Calculations with Quantum ESPRESSO at the PBE level are employed to determine the strain along [0001] under uniaxial stress at which the density of Zr4HfC2N3 (R-3m) equals 8.081 g/cm³ within 0.008 g/cm³. Only the settings 0, +1.2, +2.4 and +3.6 % are accessible to the calculations, which restricts the comparison to these points.

The search begins at 0 %, where the result is 8.134 g/cm³.

The result so far was too high, and since stretching a crystal usually lowers its density, the next run used +2.4 %, which gave 8.027 g/cm³.

Linear estimation from the two most recent results places the target near +1.2 %. The closest setting on offer is +1.2 %, where the result is 8.081 g/cm³.

This lies within the tolerance, and the search ended there.